A Fermi velocity of 8.45 ×10⁵ m/s, to within 0.30 ×10⁵ m/s, is wanted from among 8 crystals of two elements. The Fermi velocity is worked out in FLEUR with WC+SOC, one crystal at a time. Relaxation of the structures was done first, with r2SCAN.

Each candidate's mean atomic mass is known beforehand. The values are as follows.

```
candidate	structure	mean atomic mass (u)
InAu3	Cu3Au type	176
InAg3	Cu3Au type	110
WP	WC type	107
AuSi	NiAs type	113
CdO	rock salt	64
WC	WC type	98
AuSn	NiAs type	158
NbN	NiAs type	53
```

For crystals of two elements, earlier results link a higher mean atomic mass with a higher Fermi velocity in most cases. That trend steers the choice of candidate.

For CdO, the first candidate, the Fermi velocity is 2.29 ×10⁵ m/s. Too low. The next candidate should have a higher mean atomic mass, so AuSi (113 u) is tried. It gives 8.29 ×10⁵ m/s. This crystal is the one sought. The search is complete after two runs.